# ZnH6C2 (P2_1/c): tuning the minimum optical phonon frequency through the pressure

The question is this. At which pressure does the minimum optical phonon frequency of ZnH6C2 (P2_1/c) reach 53.6 cm⁻¹, within 4.0 cm⁻¹? Calculations with HSE06+D3 in VASP 6.6.1 will answer it. The choice of setting is limited. A run can be made at 0, 2, 4 and 8 GPa only.

The first setting is 4 GPa. It gives 67.1 cm⁻¹. The value is above the target. The direction to move is not yet known, so we try 8 GPa. The result is 75.4 cm⁻¹. The value moved away from the target. We therefore turn to 0 GPa, on the opposite side. The result is 43.3 cm⁻¹. On a linear estimate, the target lies at about 2.6 GPa. The nearest setting we can use is 2 GPa. There the value is 63.8 cm⁻¹. The target of 53.6 cm⁻¹ falls between the results of 0 GPa and 2 GPa, which are adjacent settings. Both miss the tolerance. We therefore report 2 GPa as the closest, with 63.8 cm⁻¹. A linear estimate gives about 1.0 GPa for the target.